### Which of the crystals of space group I4/mcm that contain selenium has the wanted lattice parameter a?

Which of 11 crystals of space group I4/mcm that contain selenium has a lattice parameter a of 7.21 Å, within 0.08 Å? We calculate the lattice parameter a with PBE in VASP, one candidate at a time.

Here are the candidates with their mean atomic mass, which is known in advance.

```
candidate,mean atomic mass (u)
BaTm2NiSe5,103.19
ZnSnSe2,85.51
InTlSe2,119.29
CaOsSe3,93.44
TlSe,141.68
NaGaSe2,62.66
CaMnSe3,66.39
MgPbSe2,97.36
GaTlSe2,108.01
InSe,96.90
CdPbSe2,119.39
```

In earlier results for crystals of space group I4/mcm that contain selenium, the mean atomic mass and the lattice parameter a mostly rise together, so a higher mean atomic mass points to a larger lattice parameter a. This guides the choice.

First, we calculate BaTm2NiSe5. The result is 7.88 Å.

That is too high. Moving to a lower mean atomic mass, we take ZnSnSe2, whose mean atomic mass is 85.51 u. Its result is 7.20 Å.

This result meets the tolerance, so this crystal is the one we wanted.